# Selecting from crystals that contain silver by band gap

We searched 14 crystals that contain silver for a band gap of 1.395 eV within 0.070 eV, calculating one candidate at a time with HSE06@PBE in GPAW. All crystal structures had been relaxed with PBEsol before these calculations.

Listed below is the mean atomic mass of each candidate, already known:

| candidate | structure | mean atomic mass (u) |
|---|---|---|
| AgSbO2 | C2/m | 65 |
| K2InAgF6 | Fm-3m | 41 |
| TaAgO3 | cubic perovskite | 67 |
| Ag2GePbS4 | Fmm2 | 78 |
| AlAgSe2 | I-42d | 73 |
| LuAgS2 | I4_1/amd | 87 |
| Cs4AgAu3O4 | Fmm2 | 108 |
| Ba2LaAg5Te6 | C2/m | 123 |
| KAgBr2 | P4/mmm | 77 |
| CaAgTeF | P4/nmm | 74 |
| Ag3IBr2 | P-6m2 | 102 |
| NaLiIn4Ag2S8 | C2 | 60 |
| BaAg2GeS4 | I-42m | 69 |
| Ba2ZrHfAg4O8 | P-1 | 69 |

The choice is guided by earlier results for crystals that contain silver: where the mean atomic mass is higher, the band gap is mostly smaller. For K2InAgF6, the first candidate, the result is 3.394 eV. Too high. Next is Ag3IBr2, with the higher mean atomic mass of 102 u, giving 1.389 eV. Ag3IBr2 reaches 1.389 eV, which meets the target.